For MnSb (NiAs type), the task is to locate the biaxial strain in the (0001) plane that gives an in-plane stress of 1.085 GPa, with a tolerance of 0.200 GPa. The runs are done with SevenNet-0 in SevenNet. The calculations can only be run at the following settings: -2, -1, +1 and +2 %.

A first calculation at −2 % yields −2.270 GPa. As more stretching needs more tensile stress, and the present value is too low, the search moves towards −1 %. With this setting we obtain −1.055 GPa.

A straight line through the last two runs reaches the target at about +0.8 %. The nearest setting available is +1 %, which gives 0.983 GPa. This is within the tolerance of the target, so the search ends here.

For reference, the runs described in this section are gathered below, listed in the order in which they were performed.

```
strain (%)  in-plane stress (GPa)
−2                         −2.270
−1                         −1.055
1                           0.983
```